**Determination of the pressure yielding a specified minimum direct gap for In2Ge2O7 (C2/m)**

For In2Ge2O7 (C2/m), the pressure that brings the minimum direct gap to 1.779 eV within 0.030 eV was sought through calculations with revPBE in SIESTA. Calculations can be performed only at the following settings: 0, 3, 6 and 12 GPa.

The calculation at 0 GPa, the first of the series, gave 1.410 eV. With the first run placed at the end of the range and its value found to be too low, the settings on one side were excluded. The calculation at 3 GPa followed and gave 1.613 eV. A linear estimate from the last two runs places the target near 5.5 GPa. The run was made at 6 GPa, the closest setting available, and gave 1.794 eV. This result is within the tolerance, so the search was concluded.